## Screening of crystals of space group P3m1 for a target longitudinal speed of sound

Which of 10 crystals of space group P3m1 has a longitudinal speed of sound of 4.635 km/s, within 0.100 km/s? The longitudinal speed of sound is calculated with PET-MAD-S 1.6 in UPET, one candidate at a time.

The mean atomic mass of the candidates, known in advance, is listed below.

```
candidate   mean atomic mass (u)
Hf3TiAl2C2                  82.7
Hg6SeS5                    120.2
BeCdTeSe                    82.0
Mg3Te2Se                    67.8
ZrHfNbN3                    67.4
GaIn5SbAs5                  95.0
Ga6SbAs3N2                  66.1
AlGa2SbAs2                  73.0
Hg3TeSeS                   140.1
TaNbC2                      74.5
```

Among crystals of space group P3m1, a higher mean atomic mass has mostly gone with a lower longitudinal speed of sound in earlier results, and the search uses this as a guide.

The first candidate is Mg3Te2Se, with a longitudinal speed of sound of 4.014 km/s. To raise the result, a crystal with a lower mean atomic mass is taken: Ga6SbAs3N2 (66.1 u). Its result is 4.686 km/s. This crystal meets the target of 4.635 km/s within the tolerance and is the one that was looked for.